**A target density among crystals that contain cobalt**

The task is to find, among 15 crystals that contain cobalt, one whose density is 6.6 g/cm³, within 0.2 g/cm³. Candidates are calculated one after another with PBE in VASP 6.6.1. Here are the candidates with their known mean atomic masses:

| candidate | structure | mean atomic mass (u) |
|---|---|---|
| Co4Cu5Si3 | P-43m | 53.1 |
| CoRh | Fd-3m | 80.9 |
| CoNiGe4 | P4/nmm | 68.0 |
| Mn4FeCo4Ni4Cu3 | I4mm | 58.5 |
| Fe2CoNi | P4mm | 57.3 |
| Co2SiGe | Pmma | 54.6 |
| KNaCo4Se4 | C2/m | 61.4 |
| Hf3Co3Si2Ge | P-62m | 93.5 |
| CoRuO3 | R3c | 41.6 |
| YCo2Si2 | I4/mmm | 52.6 |
| Zn2Co6BN | P4/mmm | 50.9 |
| CoPtSiGe | P2_1/m | 88.7 |
| Al2CoNi2 | Imm2 | 46.1 |
| Al8CoNi7 | Pmmm | 42.9 |
| AlFe3Co4 | Im-3m | 53.8 |

Earlier results for crystals that contain cobalt point to a trend. A higher mean atomic mass mostly comes with a higher density, so we pick candidates accordingly.

First up is Zn2Co6BN, which gives 8.0 g/cm³.

The value is above the target. A lower mean atomic mass is therefore sought, and CoRuO3 (41.6 u) is calculated next, giving 6.7 g/cm³.

This crystal meets the target, and the search ends after two runs.